We look for a density of 4.25 g/cm³, within 0.20 g/cm³, among 11 crystals that contain titanium. Each candidate gets its own r2SCAN calculation in the unnamed code.

For guidance, here is the known mean atomic mass of each candidate:

```
candidate	structure	mean atomic mass (u)
BaTiAg2S4	I222	66.15
BaTiO3	P4mm	46.64
Ti3AlGe	Pm-3m	48.64
TiNb2Si6	C222	44.69
HfTi2VSi4	Pmm2	54.69
Mg2ZrTiO6	I4mm	28.37
TiNi2Pt	Heusler	90.08
HfTi2Pb3O9	Pmm2	69.32
Ba3Ti2SnO9	Cmmm	51.36
TiWCO	R3m	64.93
Ti3VC4	I4/mmm	30.32
```

For crystals that contain titanium, mean atomic mass and density mostly rise together in earlier results. A higher mean atomic mass thus points to a higher density. This rule is limited to crystals that contain titanium.

The first candidate is HfTi2VSi4. Its density comes out at 5.99 g/cm³. Too high. Next comes TiNb2Si6, whose mean atomic mass is lower at 44.69 u. Its result is 5.16 g/cm³. By a linear estimate, the target corresponds to a mean atomic mass of about 33.73 u. Among those left, Ti3VC4 (30.32 u) is closest. The calculation gives 5.14 g/cm³. This is too high. The next candidate should have a lower mean atomic mass. Mg2ZrTiO6, at 28.37 u, gives 3.49 g/cm³. The range from 28.37 u to 30.32 u is where the wanted mean atomic mass should lie. That range follows from the results so far and the rule that guided the search. It contains no untried candidate. The closest result was 3.49 g/cm³, for Mg2ZrTiO6. The search ends here without a match.